Worked example: the pressure at which ZrTiPb2O6 (P4/mmm) reaches a given lattice parameter c

We wish to know the pressure at which the lattice parameter c of ZrTiPb2O6 (P4/mmm) comes to 4.048 Å, give or take 0.003 Å. Calculations with PET-OMat-S, carried out in UPET 0.3.1, will settle the question. The calculations can be carried out only at the following settings: 0, 2.5, 5 and 7.5 GPa.

A first calculation at 0 GPa yields 4.107 Å. It is known that pressure usually shortens the lattice parameters. With the present result too high, that points us towards 5 GPa, and the calculation there gives 4.066 Å. A linear estimate from the last two runs puts the target at roughly 7.2 GPa. The nearest setting we can use is 7.5 GPa, and there the result is 4.048 Å. That result is close enough to the target of 4.048 Å, and the search ends after three runs.